The goal is an effective electron mass of 0.20 mₑ, within 0.02 mₑ. The candidates are 10 crystals of three elements. We calculate them one after the other with PBEsol, using FLEUR MaX-R8.1. Before these calculations, the structures were relaxed with a different method, LDA.

Earlier calculations give the minimum direct gap of each candidate. The table lists them.

```
candidate         structure  minimum direct gap (eV)
Zn2TeSe                P3m1                      0.6
KLaO2                  R-3m                      3.7
AlAuO2                 R-3m                      1.8
ScInN2                 R-3m                      2.7
LaAgO2                 R-3m                      2.6
RbLaO2                 R-3m                      3.3
CsCaH3     cubic perovskite                      2.8
CsPbBr3    cubic perovskite                      1.2
NaLaO2                 R-3m                      4.4
ScInN2                 P3m1                      1.5
```

We use a trend from earlier results. In crystals of three elements, a larger minimum direct gap usually comes with a larger effective electron mass.

For CsPbBr3, the first candidate, the effective electron mass is 0.17 mₑ. This is too low. So we pick a crystal with a larger minimum direct gap: AlAuO2, with 1.8 eV. It gives 0.58 mₑ. A straight line through the last two results reaches the target at a minimum direct gap of about 1.2 eV. The nearest remaining candidate is ScInN2 (P3m1), with 1.5 eV. We get 0.21 mₑ. This matches the target of 0.20 mₑ. The search ends here.